Among 15 crystals of four elements, one with a maximum zone-centre phonon frequency without LO shift of 793.78 cm⁻¹ is sought. The tolerance is 20.00 cm⁻¹. Calculations use MACE-MPA-0 in MACE 0.3.16 and cover one candidate per run.

Input data: the volume per atom of each candidate, from earlier calculations.

```
candidate    structure  volume per atom (Å³)
Ta4GeSnC4         P3m1                15.633
AlIn3Cu4O8        P2/m                13.285
SrCdAg4O4           C2                19.183
TiWMoSi6          Fmm2                13.482
CaNbSO2         P4/mmm                16.115
MgZn2SnO4           Pm                14.106
Ti3PdSi2Ge2         Pm                16.182
Ba2ScTaO6         Pmm2                14.542
ZrTi2MoN4       P4/mmm                10.629
LiCrAsCl          P3m1                18.273
Ba2ScNbSe6       Fm-3m                28.126
YSc2TiO6        P4/mmm                12.842
HfTi4Al2N7         R3m                 9.674
Na2La2SeO3        Imm2                22.231
YSc2AlN4        P4/mmm                11.914
```

Earlier results for crystals of four elements show a trend. Those with a larger volume per atom mostly have a lower maximum zone-centre phonon frequency without LO shift. This guides the choice of candidates.

Ba2ScTaO6 is calculated first. It gives 733.93 cm⁻¹. The value lies below the target. So the next candidate should have a smaller volume per atom. YSc2TiO6 is chosen, at 12.842 Å³. Its result is 783.07 cm⁻¹. This crystal is the one sought. The search ends after two runs.